Among 14 crystals of space group P4/mmm, one is sought whose density equals 5.3 g/cm³ within 0.1 g/cm³. The candidates are calculated one after the other with rigid-ion Morse in LAMMPS. The candidates are listed below together with their known mean atomic mass.

| candidate | mean atomic mass (u) |
|---|---|
| SrCaSn2O6 | 46.1 |
| BaSr2Sn3O9 | 54.2 |
| SrZrAl2O6 | 32.9 |
| Ba3TiSn2O9 | 56.1 |
| TiZn2SiO6 | 30.3 |
| SrCaZrSnO6 | 43.4 |
| LiAlSn2O6 | 36.7 |
| Sr3ZrTi2O9 | 39.6 |
| Ba3Zr2SnO9 | 57.1 |
| BaSr2Zr3O9 | 48.7 |
| Ca2ZrTiO6 | 31.5 |
| MgZn3O4 | 35.6 |
| SrZnSn2O6 | 48.6 |
| SrMgO2 | 36.0 |

Since earlier results for crystals of space group P4/mmm show that a higher mean atomic mass mostly accompanies a higher density, this relation serves as a guide in choosing among the candidates. Starting with SrCaSn2O6, the calculated density is 5.8 g/cm³. To lower the result, the search moves to a lower mean atomic mass: Sr3ZrTi2O9, with 39.6 u, gives 5.1 g/cm³. A straight line through the last two results puts the target at a mean atomic mass of about 41.5 u. Of the crystals left, SrCaZrSnO6 comes nearest, with 43.4 u. It gives 5.2 g/cm³. This crystal is therefore the one sought, and the search ends.